**Screening crystals of space group I-4m2 by band gap**

Among 9 crystals of space group I-4m2, one with a band gap of 1.984 eV is sought, within 0.100 eV. The band gap comes from HSE06 runs in VASP, one candidate after the other. The table lists the known mean atomic mass for each candidate.

| candidate | mean atomic mass (u) |
|---|---|
| In3As2P | 88 |
| In2CuSbSe2 | 95 |
| Ti2SiGeO8 | 27 |
| In2CuBiSe2 | 110 |
| Mg3Hg2Se5 | 87 |
| Ga3As2P | 65 |
| Mg4CdSe3S2 | 51 |
| Al3As2P | 44 |
| ZnBeTeSe | 70 |

Among crystals of space group I-4m2, a higher mean atomic mass has mostly gone with a smaller band gap in earlier results. The choice follows this trend. The search starts with In2CuSbSe2, which gives 0.262 eV. The last result is too low. A lower mean atomic mass points to Ga3As2P (65 u), which gives 1.755 eV. Linear estimate: a mean atomic mass of about 60 u. Nearest remaining candidate: Mg4CdSe3S2, at 51 u. Result: 3.049 eV. The search stops here. Judging by the results and the rule that guided the search, a crystal with 1.984 eV should have a mean atomic mass from 51 u to 65 u. No candidate still untried has a mean atomic mass in that window. The closest was Ga3As2P, with 1.755 eV.